Among 14 crystals that contain zinc, one is sought with a longitudinal speed of sound of 6.2 km/s, within 0.1 km/s. Since each longitudinal speed of sound must be calculated with r2SCAN in GPAW, the candidates are taken one by one.

Earlier calculations give the mean nearest-neighbour distance for each candidate, as shown below.

| candidate | structure | mean nearest-neighbour distance (Å) |
|---|---|---|
| ZnGeP2 | I-42d | 2.3417 |
| ZnSnAs2 | I-42d | 2.5006 |
| Mg3ZnTeSe2S | Amm2 | 2.5304 |
| ZnCdSe2 | P3m1 | 2.5028 |
| ZnAlAsS | R3m | 2.3604 |
| Zn3HgSeS3 | P3m1 | 2.3752 |
| Sc2ZnPd | Heusler | 2.8720 |
| Li2ZnGe | F-43m | 2.6484 |
| ZnSe | zinc blende | 2.4483 |
| ZnSiAs2 | I-42d | 2.3883 |
| ZnCdTe2 | P3m1 | 2.6945 |
| ZnGeAs2 | I-42d | 2.4436 |
| ZnAg | R-3m | 2.7812 |
| ZnCd2Se3 | I-4m2 | 2.5605 |

For crystals that contain zinc, earlier results indicate that a larger mean nearest-neighbour distance mostly goes with a lower longitudinal speed of sound, and the choice of candidates is guided by this.

For ZnCdTe2, taken first, the result is 3.5 km/s.

Since the value lies below the target, ZnAlAsS follows, with its smaller mean nearest-neighbour distance of 2.3604 Å. It yields 5.7 km/s.

The value is below the target, which points to a smaller mean nearest-neighbour distance. Accordingly, ZnGeP2 (mean nearest-neighbour distance 2.3417 Å) is calculated and gives 6.2 km/s.

Since this is within the tolerance, this crystal is the one that was looked for.